Screening crystals with the spinel structure for one particular lattice parameter a

The task is to find, among 14 crystals with the spinel structure, one with a lattice parameter a of 10.62 Å, give or take 0.09 Å. Each candidate is calculated in turn with PET-OMat-S in UPET.

The mean atomic mass of each candidate is known in advance, as the table shows:

| candidate | mean atomic mass (u) |
|---|---|
| ZnAl2S4 | 35.37 |
| AlFe2O4 | 28.95 |
| MgCr2O4 | 27.47 |
| HfFe2O4 | 50.60 |
| Ga2FeO4 | 37.04 |
| LiTi2S4 | 32.99 |
| ZnCr2Se4 | 69.32 |
| In2NiS4 | 59.51 |
| Co2CuS4 | 44.24 |
| Mg2SnO4 | 33.05 |
| MgSc2Se4 | 61.44 |
| Li2WO4 | 37.39 |
| MgCr2Se4 | 63.45 |
| MgCr2S4 | 36.65 |

Earlier results for crystals with the spinel structure show a pattern. Those with a higher mean atomic mass mostly have a larger lattice parameter a. That helps steer the search.

The first candidate is Ga2FeO4. Its lattice parameter a comes out at 8.53 Å.

The result is too low. The next pick is MgCr2Se4, with a higher mean atomic mass of 63.45 u. It returns 10.76 Å.

Following a straight line through the last two points leads to a mean atomic mass of about 61.79 u. Among the remaining crystals, MgSc2Se4 is closest, at 61.44 u. It yields 11.24 Å.

With MgSc2Se4, the value went the wrong way. The mean atomic mass clearly does not tell the whole story. We continue. Since the value is too high, the next candidate has a lower mean atomic mass. That is HfFe2O4, with 50.60 u. Its result is 8.86 Å.

A linear estimate from the last two results points to a mean atomic mass near 58.62 u. The closest remaining candidate is In2NiS4, with 59.51 u. Its result is 10.54 Å.

It lies within the tolerance, so this is the crystal that was sought. The search took five runs.